## Searching crystals that contain sodium for a wanted formation energy

Our question: which of 9 crystals that contain sodium has a formation energy of -1.46 eV/atom, within 0.06 eV/atom? We calculate the formation energy for one candidate at a time, with PBE in the unnamed code.

Each candidate's volume per atom is known from earlier calculations. The table lists them.

```
candidate             volume per atom (Å³)
NaBiO2 (P6_3/mmc)                    19.46
KNaTaAsO6 (F-43m)                    11.45
NaSrHg2 (Heusler)                    29.69
NaAlHg2As2 (Ibam)                    25.59
NaPt4Sb2 (R-3m)                      20.44
Na3LiFe4O8 (P1)                      13.18
NaCa2Sb3O10 (P4/mmm)                 14.38
Ba2NaCu2AgO4 (P-1)                   18.90
NaAu4Sb2 (R-3m)                      23.42
```

We can use a trend seen in crystals that contain sodium. Those with a larger volume per atom mostly have a higher formation energy.

1. We start with NaCa2Sb3O10. The result is -1.70 eV/atom.
2. To bring the value up, the next candidate has a larger volume per atom: Ba2NaCu2AgO4 (18.90 Å³). The result is -1.42 eV/atom.

That is our crystal. In total we made two runs.